# Tuning the volume per atom of Zn3CdTe2S2 (Cmm2) by varying the biaxial strain in the (010) plane

The aim was a volume per atom of 25.179 Å³ for Zn3CdTe2S2 (Cmm2), within 0.060 Å³, by varying the biaxial strain in the (010) plane. Calculations used PBE+D3 in SIESTA 5.4.2. Only -2, -1, 0, +1 and +2 % are available as settings for the runs.

We started at 0 %. This gives 25.789 Å³. The current result is too high. Because stretching a crystal usually gives it more volume, the search moved to -1 %, which gave 25.501 Å³. The linear estimate is -2.1 %. The nearest setting we can use is -2 %. It gives 25.221 Å³. This is within the tolerance, and the search ends.